### Matching a wanted elastic constant C11 among crystals of three elements

I had 12 crystals of three elements and wanted one with an elastic constant C11 of 422.0 GPa, give or take 20.0 GPa. Using PET-OMAD-S in UPET 0.3.1, I calculated the elastic constant C11 for one candidate after another. Earlier calculations already give the volume per atom of each candidate, and I have collected them in the table below.

```json
[
  {"candidate": "ZnCd3S4", "structure": "P-4m2", "volume per atom (Å³)": 23.254},
  {"candidate": "TiRhSb", "structure": "half-Heusler", "volume per atom (Å³)": 18.599},
  {"candidate": "LiLaAg2", "structure": "P4/mmm", "volume per atom (Å³)": 22.922},
  {"candidate": "Ti2MoN3", "structure": "P-3m1", "volume per atom (Å³)": 9.463},
  {"candidate": "CsInSe2", "structure": "I4/mcm", "volume per atom (Å³)": 32.185},
  {"candidate": "Zn4Te3Se", "structure": "R3m", "volume per atom (Å³)": 26.576},
  {"candidate": "LaRu3B2", "structure": "P6/mmm", "volume per atom (Å³)": 13.345},
  {"candidate": "KSnBi", "structure": "P6_3mc", "volume per atom (Å³)": 37.623},
  {"candidate": "In2HgTe4", "structure": "I-42m", "volume per atom (Å³)": 34.112},
  {"candidate": "ScBiH6", "structure": "Fm-3m", "volume per atom (Å³)": 16.721},
  {"candidate": "Al2CdTe4", "structure": "P-42m", "volume per atom (Å³)": 31.669},
  {"candidate": "HfSiO4", "structure": "I4_1/amd", "volume per atom (Å³)": 10.715}
]
```

For crystals of three elements, earlier results show a clear tendency: a larger volume per atom mostly comes with a lower elastic constant C11. I let this guide the choice. I started with ZnCd3S4, which gives 96.7 GPa. The result is below the target, so I picked Ti2MoN3, whose volume per atom is smaller at 9.463 Å³. It gives 448.5 GPa. Drawing a straight line through the last two results, I expect the target near a volume per atom of 10.502 Å³. The closest candidate left is HfSiO4, at 10.715 Å³, which gives 418.2 GPa. With this, the search is over: this crystal is the one I was after.